We look for the strain along [100] under uniaxial stress at which TiNbW2Si4 (Pmm2) has a volume per atom of 15.30 Å³, within 0.01 Å³. All runs use PBE in VASP. Only the settings 0, +0.8, +1.6 and +2.4 % are available for runs.

We start at +2.4 % and obtain 15.39 Å³. The value so far is too high. Since stretching a crystal usually gives it more volume, the next run used +0.8 %, which gave 15.31 Å³. The target, 15.30 Å³, is met within tolerance. Search complete.